Matching a required Debye temperature within crystals that contain sulfur

Candidates: 9 crystals that contain sulfur. The Debye temperature of each is calculated in turn with PET-OMat-S in UPET until one reaches 274.4 K within 10.0 K. Known volumes per atom of the candidates, from earlier calculations, are as follows.

```
candidate   structure  volume per atom (Å³)
Cd3CoSeS3        Amm2                  24.8
Mg2Zn5Te6S        R3m                  29.5
Zn5TeSe2S2      I-4m2                  23.3
CdHg5S6            C2                  26.2
Hg5Te2S3          R3m                  30.9
MgMnS2           C2/m                  17.8
TiMo2SnS8        C2/m                  21.1
ZnBe3Se2S2        R3m                  17.3
MgCu2SiS4      Pmn2_1                  19.0
```

Among crystals that contain sulfur, volume per atom and Debye temperature mostly move in opposite directions in earlier results: a larger volume per atom goes with a lower Debye temperature. The search uses this. Starting with Cd3CoSeS3, the calculated Debye temperature is 236.0 K. To raise the value, a crystal with a smaller volume per atom is taken: Zn5TeSe2S2, at 23.3 Å³. Its result is 278.8 K. This crystal satisfies the requirement, so no further candidates are checked. Total: two runs.